At what biaxial strain in the (001) plane does NiS (rock salt) reach a Fermi velocity of 7.24 ×10⁵ m/s, to within 0.01 ×10⁵ m/s? I run r2SCAN calculations in VASP to answer that. The available runs cover -1, -0.5, 0, +0.5 and +1 %, with nothing in between.

The first result, at +1 %, is 7.06 ×10⁵ m/s. A value below the target came from the very first run, which used an extreme setting. Only the settings on the opposite side are left, and 0 % is tried next, giving 7.18 ×10⁵ m/s. Drawing a straight line through the last two results, I expect the target near -0.50 %. I run the nearest available setting, -0.5 %, and get 7.24 ×10⁵ m/s. This meets the target 7.24 ×10⁵ m/s within the tolerance, so no further runs are needed.